**A search over crystals of three elements for a chosen value of minimum direct gap**

The question is which of 12 crystals of three elements reaches a minimum direct gap of 5.19 eV, within 0.20 eV. We answer it by calculating one candidate after the other with HSE03 in VASP. The crystal structures used here had been relaxed beforehand with LDA.

Before any calculation, we already know the mean atomic mass of each candidate, as listed below.

```json
[
  {"candidate": "BiPS4", "structure": "I-4", "mean atomic mass (u)": 61},
  {"candidate": "Ga2AsP", "structure": "P3m1", "mean atomic mass (u)": 61},
  {"candidate": "Li2MnO3", "structure": "C2/m", "mean atomic mass (u)": 19},
  {"candidate": "Si2GeN4", "structure": "P2_1/m", "mean atomic mass (u)": 26},
  {"candidate": "MgSiO3", "structure": "R-3", "mean atomic mass (u)": 20},
  {"candidate": "CsBrF", "structure": "I4/mmm", "mean atomic mass (u)": 77},
  {"candidate": "ScNbO4", "structure": "P-4m2", "mean atomic mass (u)": 34},
  {"candidate": "LiBrF", "structure": "I4/mmm", "mean atomic mass (u)": 35},
  {"candidate": "Y3Sc5N8", "structure": "Cmm2", "mean atomic mass (u)": 38},
  {"candidate": "Mg4CdO5", "structure": "Immm", "mean atomic mass (u)": 29},
  {"candidate": "Pb2TeSe", "structure": "R-3m", "mean atomic mass (u)": 155},
  {"candidate": "NaBrF", "structure": "I4/mmm", "mean atomic mass (u)": 41}
]
```

We let earlier results for crystals of three elements guide the choice. In those, a higher mean atomic mass mostly came with a smaller minimum direct gap.

The first candidate is LiBrF, and its minimum direct gap comes out as 1.64 eV.

We fall short of the target, so the next candidate is MgSiO3, with a lower mean atomic mass of 20 u. Its result is 8.15 eV.

By a straight-line estimate, we want a mean atomic mass of about 27 u. The remaining candidate closest to this is Si2GeN4, at 26 u, and it gives 5.23 eV.

The search is finished, since this crystal comes close enough to 5.19 eV. It took three runs.